For Ga2AsP (Pmn2_1), the biaxial strain in the (001) plane giving a volume per atom of 21.560 Å³ within 0.030 Å³ is located by calculations with PBEsol in VASP. Calculations are available only at the following settings: -1, 0, +1 and +2 %.

Run 1 is made at 0 % and gives 21.322 Å³. It is known that stretching a crystal usually gives it more volume. As the value was too low, the search moved to +1 %, and the result was 21.549 Å³. This meets the target within the tolerance. In total, two runs were needed.